I looked for the strain along [010] under uniaxial stress at which the uniaxial stress of PbZrO3 (Amm2) hits 1.7 GPa (tolerance 0.3 GPa), using PBE in VASP. Runs are only available at -2, -1, +1 and +2 %.

At -1 % the result is -1.7 GPa.
The value is too low, and since more stretching needs more tensile stress, the next run uses +2 %. It gives 3.4 GPa.
The last two runs, joined by a straight line, put the target near +1.0 %. The closest available, +1 %, gives 1.7 GPa.
That is close enough, so the search stops after three runs.